## Finding among crystals that contain oxygen a crystal with a given effective electron mass

Which of 9 crystals that contain oxygen has an effective electron mass of 0.319 mₑ, within 0.030 mₑ? The effective electron mass is calculated for one candidate at a time with PBE in GPAW 26.7.0. Before these calculations, the structures had been relaxed with a different method, PBEsol.

The table below lists the band gap of each candidate, taken from earlier calculations.

```
candidate     structure  band gap (eV)
ScZn2GaIn2O8         Pm           1.64
SnSeO4             Pnma           2.72
AlSbO4           P3_221           2.75
SnO2           P4_2/nmc           0.99
Zr2HfO6              C2           4.62
Zr2HfTiO8           I-4           3.42
GeO2             C222_1           3.55
CsLiTa2O6         Fm-3m           2.14
Lu2ScAlO6        P4/mmm           2.68
```

Among crystals that contain oxygen, a larger band gap has mostly gone with a larger effective electron mass in earlier results. This trend guides the choice of candidates.

1. The first calculation is for Zr2HfTiO8. Its effective electron mass comes out as 2.808 mₑ.
2. Since the value is too high, a candidate with a smaller band gap is chosen next. This is SnO2, whose band gap is 0.99 eV, and its result is 0.154 mₑ.
3. Since the value is too low, a candidate with a larger band gap is chosen next. This is ScZn2GaIn2O8, whose band gap is 1.64 eV, and its result is 0.244 mₑ.
4. From the last two points, a straight line predicts a band gap of roughly 2.18 eV. The nearest remaining crystal is CsLiTa2O6, with 2.14 eV. It yields 0.406 mₑ.

The search over four runs did not find the crystal it was looking for. Based on the guiding rule and the values obtained, its band gap should lie between 1.64 eV and 2.14 eV. No untried candidate falls in this window. The value closest to the aim was 0.244 mₑ, for ScZn2GaIn2O8.